Candidates are calculated one after another until one has a band gap of 3.734 eV, within 0.200 eV. The pool holds 10 crystals that contain lutetium. The method is PBE in CP2K.

The following table shows the mean nearest-neighbour distance for each candidate. The values come from earlier calculations.

```
candidate,mean nearest-neighbour distance (Å)
LuTaO4 (Cmmm),2.0179
La3LuO6 (Cm),2.3158
LaLuYScO6 (R3),2.1829
Lu2Sn2O7 (C2/m),2.0172
LuSc3N (Pm-3m),2.5012
Lu3InN (Pm-3m),2.5368
RbLuS2 (R-3m),2.8727
LaLuS2 (P4/mmm),2.8326
CsLuS2 (R-3m),2.9164
LuYH6O6 (P-6),1.1752
```

For crystals that contain lutetium, the mean nearest-neighbour distance and the band gap tend to move in opposite directions. A larger mean nearest-neighbour distance usually means a smaller band gap. The search uses this pattern. Candidate one is CsLuS2. The calculated value is 2.306 eV. The target is higher. Hence LuSc3N is tried, whose mean nearest-neighbour distance is smaller at 2.5012 Å. Its value is 0.000 eV. The calculation for LuSc3N did not bring the target closer. Clearly the mean nearest-neighbour distance does not decide alone. The search continues. A result that is too low calls for a smaller mean nearest-neighbour distance. The candidate LuYH6O6 has 1.1752 Å. It yields 3.920 eV. This result meets the target of 3.734 eV. The search ends with this crystal.